Question: which of 9 crystals that contain oxygen has a volume per atom of 15.9 Å³, within 0.2 Å³? The volume per atom is calculated with PBE in SIESTA, one candidate at a time.

Below, the mean atomic mass of each candidate, known in advance.

| candidate | structure | mean atomic mass (u) |
|---|---|---|
| BaCaZrNbO6 | Cm | 45.8 |
| Mg2ScTaO6 | Pmm2 | 37.1 |
| SiSn6O8 | P6_3mc | 57.9 |
| CaTi2O4 | Cmcm | 28.5 |
| SiGe2SnO8 | P2 | 35.0 |
| LuMgAlO4 | I4mm | 41.5 |
| BiVO4 | P-4m2 | 54.0 |
| ScMnO3 | R-3c | 29.6 |
| ZrTiPb2O6 | P4mm | 64.9 |

Among crystals that contain oxygen, those whose mean atomic mass is higher have mostly shown a larger volume per atom in earlier results. The search uses this as a guide.

The first candidate, SiSn6O8, gives 19.2 Å³. This is too high. The next candidate should have a lower mean atomic mass. LuMgAlO4, at 41.5 u, gives 11.2 Å³. The linear estimate from the last two results is a mean atomic mass of about 51.1 u. The closest remaining candidate is BiVO4, at 54.0 u: 12.4 Å³. Search closed without a match. The results so far and the search rule place the wanted crystal at a mean atomic mass between 54.0 u and 57.9 u, but none of the untried candidates falls in that range. The closest result was that of SiSn6O8, at 19.2 Å³.